At which biaxial strain in the (0001) plane does the volume per atom of WN (WC type) come to 10.33 Å³, within 0.04 Å³? This was determined from r2SCAN calculations in VASP 6.6.1. Only a fixed set of settings can be used for the runs, namely -3, -1.5, 0, +1.5 and +3 %.

Starting at 0 %, the result is 10.16 Å³. The value so far is too low. Since stretching a crystal usually gives it more volume, the next run uses +3 %, which gives 10.55 Å³.

A straight line through the last two runs reaches the target at about +1.3 %. The nearest available setting is +1.5 %, which gives 10.35 Å³. The target of 10.33 Å³ is thus met within tolerance, and the search stops here.